Among 15 crystals of space group P3m1 that contain sulfur, I want the one whose lattice parameter a comes to 3.9983 Å within 0.0400 Å. The lattice parameter a is calculated with LDA in CP2K, candidate by candidate.

Known mean atomic mass of each candidate:

| candidate | mean atomic mass (u) |
|---|---|
| Cd3SeS2 | 80.05 |
| Ge2SnS3 | 60.02 |
| CdHgS2 | 94.28 |
| TiSeS | 52.97 |
| AgGaS2 | 60.43 |
| Mg4TeSeS2 | 45.99 |
| Ge2Se3S | 69.04 |
| Sn3Se4S2 | 81.79 |
| Cd3HgTe2SeS | 113.01 |
| HgPbTeS | 141.86 |
| GaIn3Se3S | 85.39 |
| Al2CuGeS5 | 38.94 |
| Zn2Cd2TeS3 | 72.42 |
| In8Te2Se3S3 | 94.18 |
| Bi4SeS | 157.83 |

Among crystals of space group P3m1 that contain sulfur, a higher mean atomic mass has mostly gone with a larger lattice parameter a in earlier results, so I let the mean atomic mass guide my choice.

I start with TiSeS: 3.3789 Å. The result is too low. Next is Cd3HgTe2SeS, with a mean atomic mass of 113.01 u, which is higher. It gives 4.3750 Å. Drawing a straight line through the last two points, I expect the target near a mean atomic mass of 90.30 u. I take In8Te2Se3S3 (94.18 u) and get 4.0064 Å. It matches 3.9983 Å within the tolerance, so this is the crystal I wanted.